For CaF2 (fluorite), we look for the biaxial strain in the (110) plane at which the effective hole mass comes to 1.758 mₑ, within 0.008 mₑ. Each run is a calculation with LDA in CP2K 2026.2. Calculations are available only at the following settings: -3, -1.5, 0, +1.5 and +3 %.

A first run at 0 % yields 1.815 mₑ. The result is too high, but one run says nothing about the direction. A second run at -1.5 % gives 1.758 mₑ. That is close enough to 1.758 mₑ, and the search stops after two runs.